### Finding a target ionisation energy among films that contain oxygen

This search covers 12 films that contain oxygen. The target is an ionisation energy of 5.557 eV, within 0.200 eV. We run HSE06 in VASP for one candidate at a time. Before these calculations, the structures were relaxed with a different method, r2SCAN. Here is the band gap for each candidate, taken from earlier calculations.

| candidate | crystal structure | film | band gap (eV) |
|---|---|---|---|
| MnSeO3(100) | Pnma | 12.0 Å | 3.72 |
| TaVO5(010) | P2_1/m | 5.6 Å | 3.50 |
| V2CdO6(010) | C2/m | 7.2 Å | 4.31 |
| CuBiSeO(100) | P4/nmm | 9.7 Å | 0.71 |
| MgSc2GeO6(010) | P2_1/c | 5.3 Å | 4.87 |
| K2O(110) | antifluorite | 9.0 Å | 1.95 |
| BaSrO2(11-20) | P-6m2 | 3.6 Å | 1.64 |
| ZnO(110) | rock salt | 6.0 Å | 1.55 |
| Cu2O(311) | Pn-3m | 6.4 Å | 1.84 |
| MgZnO2(11-20) | P3m1 | 9.8 Å | 3.75 |
| V2Zn2O7(110) | C2/m | 10.1 Å | 3.84 |
| LaLuO3(11-20) | P3m1 | 3.7 Å | 4.03 |

We use a trend from earlier results. In films that contain oxygen, a larger band gap usually comes with a higher ionisation energy. Candidate 1 is MgZnO2(11-20). We get an ionisation energy of 6.801 eV. This is too high. So we pick a crystal with a smaller band gap: TaVO5(010), with 3.50 eV. It gives 7.970 eV. The result for TaVO5(010) moved away from the target. This goes against the rule of thumb. So the band gap is not all that counts. We continue the search. Since the result exceeds the target, the next choice is Cu2O(311), whose band gap of 1.84 eV is smaller. It yields 5.431 eV. This is the crystal we were looking for.